The band gap of crystals of two elements: locating a target value

The task is to find, among 12 crystals of two elements, a crystal whose band gap is 1.43 eV. A deviation of 0.10 eV is allowed. The calculations use RPBE in GPAW 26.7.0, one crystal after another. The structures used here come from an earlier relaxation with PBEsol. We start from the mean atomic mass, which is known for all candidates:

| candidate | structure | mean atomic mass (u) |
|---|---|---|
| Al4Mo | Immm | 41 |
| Mo2C | Fd-3m | 68 |
| NiCu3 | Pmm2 | 62 |
| W2C | Pbcn | 127 |
| FeS2 | Pnnm | 40 |
| Li2Se | antifluorite | 31 |
| Ga2Se3 | P6_122 | 75 |
| Ta3Au | Pm-3n | 185 |
| SiO2 | Pna2_1 | 20 |
| SnO2 | Pbcn | 50 |
| MgS | zinc blende | 28 |
| MgTe3 | P-42_1m | 102 |

Among crystals of two elements, a higher mean atomic mass mostly goes with a smaller band gap. This is known from earlier results, and it guides our choice. Start with W2C. Its band gap is 0.00 eV. The value is below the target. The next candidate should have a lower mean atomic mass. We take MgTe3, whose mean atomic mass is 102 u. The result is 0.50 eV. The result lies below the target. So we turn to Ga2Se3, which has a lower mean atomic mass of 75 u. Its value is 1.33 eV. So this is the crystal we wanted. The search took three runs.